This section searches 11 crystals that contain hafnium for a crystal with a minimum direct gap of 1.3 eV, allowing a deviation of 0.1 eV. Calculations with optB88-vdW in CP2K 2026.2 are carried out for one candidate after another. The crystal structures were relaxed beforehand with a different method, PBE+D3(BJ). Before the search, the mean atomic mass of all candidates is known. The values are given below.

```
candidate   structure  mean atomic mass (u)
ZrHf2Se6        P-3m1                   102
HfTiGe2O8        Pmm2                    42
Hf3SeS5          P3m1                    86
HfCl2F2          Cmmm                    57
Hf3TiS8          P2/m                    70
HfCl4            P2/c                    64
ZrHfSnS6         P3m1                    65
ZrHfSnSe6        P3m1                    96
Hf2TiS6         P-3m1                    66
Hf2Se3S          C2/m                   104
HfSn2Se2S4         Cm                    78
```

In earlier results for crystals that contain hafnium, those with a higher mean atomic mass mostly had a smaller minimum direct gap. The search relies on this trend when choosing candidates.

The search begins with ZrHf2Se6, and the calculation gives 1.0 eV.

Because the last result is too low, the search moves to a crystal with a lower mean atomic mass, namely ZrHfSnSe6 (96 u). The result is 0.9 eV.

Here the rule of thumb fails: ZrHfSnSe6 moves the result away from the target. The mean atomic mass alone cannot predict the outcome, so the search proceeds. Because the last result is too low, the search moves to a crystal with a lower mean atomic mass, namely Hf3SeS5 (86 u). The result is 1.4 eV.

Since this result is within the tolerance of the target value, the search among the candidates is complete.